Here's a search through 11 crystals of space group Pm that contain sulfur for a minimum direct gap of 0.510 eV (tolerance 0.040 eV). Each minimum direct gap is an LDA calculation in VASP, done one candidate at a time.

These are the candidates, along with their mean atomic mass, which is already known:

| candidate | mean atomic mass (u) |
|---|---|
| Sn4TeSeS2 | 93.2 |
| Ga4Se3S | 68.5 |
| Zn3BeCd4S8 | 57.0 |
| MgZn3Se3S | 61.2 |
| Mg3Cd4HgS8 | 61.2 |
| Sn2SeS3 | 68.8 |
| In4Se3S | 91.0 |
| In4SeS3 | 79.3 |
| Zn5Hg3S8 | 74.1 |
| Cd8Se3S5 | 81.0 |
| Mg3Zn5S8 | 41.0 |

For crystals of space group Pm that contain sulfur, earlier results suggest that those with a higher mean atomic mass mostly have a smaller minimum direct gap. That helps narrow down which candidate to try. Starting with Ga4Se3S, the calculated minimum direct gap is 0.945 eV. That's too high, so next is a crystal with a higher mean atomic mass: Cd8Se3S5, at 81.0 u. It gives 0.686 eV. Drawing a straight line through the previous two points, the target should be near a mean atomic mass of 89.5 u. The nearest remaining candidate is In4Se3S, at 91.0 u, which gives 0.281 eV. After three runs, I have to report that the search came up empty. The results and the search rule both point to a mean atomic mass somewhere between 81.0 u and 91.0 u, and there's no untried candidate in that interval. Cd8Se3S5's value of 0.686 eV was the nearest we got.